# Which biaxial strain in the (0001) plane gives SiPbP2 (P3m1) the mean nearest-neighbour distance I want

This page records a search for the biaxial strain in the (0001) plane that brings the mean nearest-neighbour distance of SiPbP2 (P3m1) to 2.3353 Å (tolerance 0.0010 Å), using PBE+D3(BJ) in VASP 6.6.1. Runs are possible at -1.6, -0.8, 0, +0.8 and +1.6 % and at no other settings.

The first run, at -0.8 %, gives 2.3417 Å.

The result so far is too high. Since stretching a crystal usually moves its atoms apart, I moved to -1.6 %, which gives 2.3360 Å.

That is within the tolerance, so the search ends here.